This section determines, by optB88-vdW calculations in CP2K 2026.2, the biaxial strain in the (001) plane that brings the band gap of Ba2YInSe5 (Cmc2_1) to 0.87 eV with a tolerance of 0.02 eV. The crystal structures were relaxed beforehand with r2SCAN, a different method from the one used for the values here. Only the settings 0, +1.5, +3 and +4.5 % are available for these runs.

At 0 %, the starting point, the result is 1.17 eV. The first run was made at one end of the range of settings, and its value came out too high. Only settings on one side of it therefore remain, so +3 % was run next, giving 0.98 eV. Fitting a straight line to the last two results puts the target at roughly +4.7 %. The closest setting that can be used is +4.5 %, and it gives 0.86 eV. This is within tolerance of the target, so the search ends here.